## Search over share of Ni replaced by Pd for a target mean nearest-neighbour distance of CoNi3Si2Ge2 (Pm)

Using PBE in GPAW, I searched for the share of Ni replaced by Pd at which CoNi3Si2Ge2 (Pm) has a mean nearest-neighbour distance of 2.3826 Å, within 0.0050 Å. Only the settings 0, 33.3, 66.7 and 100 % are open to calculation here.

At 33.3 %, the first run gives 2.3373 Å.

This is below the target. To learn which way to go, I made a second run at 0 % and obtained 2.3099 Å.

A straight line through the last two runs reaches the target at about 88 %. The nearest setting available is 100 %, which gives 2.4050 Å.

A straight line through the two latest runs points to about 76 %. The nearest available setting is 66.7 %, where I obtained 2.3854 Å.

The result meets the target of 2.3826 Å within the tolerance, so the search ends after four runs.